Finding the pressure that gives Zn2TeSe (P-4m2) a chosen volume per atom

The aim here is to find the pressure at which the volume per atom of Zn2TeSe (P-4m2) reaches 24.7 Å³, to within 0.1 Å³. This was done with calculations using PET-MAD-S 1.6 in UPET. Only a fixed set of settings was available for the calculations, namely 0, 2, 4 and 6 GPa, so the answer has to be one of these.

The first run, at 0 GPa, gives 25.6 Å³. It is known that pressure lowers the volume per atom. As the result up to this point was too high, this pointed towards 2 GPa, which gave 24.7 Å³. Since this is within the tolerance, the search stopped at this point, having taken two runs.